### Matching a given lattice parameter a among crystals of the CsCl type

Calculations with LDA in GPAW are used to identify, among 10 crystals of the CsCl type, a crystal with a lattice parameter a of 2.8802 Å, within 0.0300 Å. Candidates are taken one at a time.

The candidates and their known mean atomic mass are listed below.

| candidate | mean atomic mass (u) |
|---|---|
| AlAg | 67.43 |
| VRu | 76.01 |
| TaAl | 103.97 |
| NiGe | 65.66 |
| InSb | 118.29 |
| CoSi | 43.51 |
| AlSb | 74.37 |
| GaSb | 95.74 |
| NbRu | 96.99 |
| AlNi | 42.84 |

Among crystals of the CsCl type, earlier calculations indicate that those with a higher mean atomic mass generally also have a larger lattice parameter a, and the selection was made on this basis.

CoSi is calculated first and gives 2.7347 Å.

The result lies below the target, so NiGe, whose mean atomic mass is higher at 65.66 u, is calculated next. It yields 2.8998 Å.

As the result lies within the tolerance, the search ended with this crystal.